For LaP (rock salt), we look for the pressure that brings the elastic constant C11 to 200.0 GPa, allowing a tolerance of 4.0 GPa. Each run is a calculation with PBEsol in VASP. It is worth stating the constraint explicitly: the only settings available for runs are 0, 2, 4, 6 and 8 GPa.

Starting at 6 GPa, we find 236.3 GPa. The value is above the target. With a single point the direction is not yet known, so a second run follows at 2 GPa. It gives 200.3 GPa. The result is close enough to the target of 200.0 GPa, and no further runs are needed.